### Biaxial strain in the (001) plane needed for a target volume per atom of BaSe (rock salt)

Aim: find the biaxial strain in the (001) plane at which the volume per atom of BaSe (rock salt) reaches 37.19 Å³, within 0.09 Å³. Calculations with MS2 in VASP answer this. The available settings are -1.5, -0.75, 0, +0.75 and +1.5 %. No other setting can be run.

The search starts at 0 %. The result is 36.33 Å³.
The value is too low. We know that stretching a crystal usually gives it more volume. So we move to +0.75 %. The result is 36.79 Å³.
A straight line through the last two runs reaches the target at about +1.40 %. The nearest available setting is +1.5 %. It gives 37.25 Å³.
The target 37.19 Å³ is met within the tolerance. The search ends here.